## Tuning the minimum direct gap of SrIn2SbP (P6_3mc) by strain along [0001] under uniaxial stress

The strain along [0001] under uniaxial stress at which SrIn2SbP (P6_3mc) has a minimum direct gap of 0.607 eV (tolerance 0.004 eV) is determined from a series of TASK calculations with GPAW. All structures had been relaxed with PBE before these calculations. Calculations are available only at 0, +0.5, +1 and +1.5 %.

An initial calculation at +1.5 % gives 0.637 eV. The value from the first run, taken at the outermost setting, was too high. This left one side of the range open, and +1 % was tried next, with the result 0.607 eV. This meets the target within the tolerance. No further runs were made.